### Co (hcp): reaching a target density by varying the strain along [0001] under uniaxial stress

Our aim is a density of 9.42 g/cm³ for Co (hcp), within 0.01 g/cm³, by choosing the strain along [0001] under uniaxial stress. We find the right setting through PBEsol calculations done with VASP. Keep in mind that runs are possible at -1, 0, +1 and +2 % and at no other settings.

Our starting point is 0 %. There the result is 9.48 g/cm³. The result is too high. Physics helps with the next choice here: stretching a crystal usually lowers its density. Following this, we move to +2 %, which gives 9.37 g/cm³. If we draw a straight line through the last two results, it meets the target near +1.1 %. We therefore run at +1 %, the closest available setting, and obtain 9.42 g/cm³. This value is close enough to the target, so the search is finished.